## Choosing among crystals of three elements by minimum direct gap

In this exercise, the minimum direct gap of 9 crystals of three elements is calculated one candidate at a time, using r2SCAN+SOC in VASP 6.6.1, until one comes within 0.200 eV of 2.339 eV. From previous calculations we already know the mean nearest-neighbour distance of each candidate. These values are collected in the following table.

| candidate | structure | mean nearest-neighbour distance (Å) |
|---|---|---|
| TiPtGe | half-Heusler | 2.5751 |
| ZnPb3S4 | R-3m | 2.8326 |
| GaInO3 | R32 | 2.0303 |
| SiPbC2 | P-4m2 | 2.0154 |
| BaSr3O4 | Pm-3m | 2.6379 |
| SiSnC2 | P-4m2 | 1.9858 |
| KSbF6 | Fm-3m | 1.9833 |
| NaSbF6 | Fm-3m | 1.9351 |
| HfPbO3 | cubic perovskite | 2.2256 |

For crystals of three elements, previous calculations suggest that as the mean nearest-neighbour distance rises, the minimum direct gap tends to fall. We choose the next candidate on that basis.

1. Our first candidate, SiPbC2, gives 1.143 eV.
2. The value lies below the target, and the next choice is therefore NaSbF6, with a smaller mean nearest-neighbour distance of 1.9351 Å. Its result is 6.109 eV.
3. A linear estimate from the last two results suggests a mean nearest-neighbour distance of about 1.9961 Å. Among those left, SiSnC2 is nearest, with 1.9858 Å. Its result is 2.337 eV.

As this falls within the tolerance, the search ends with this crystal, after three runs in total.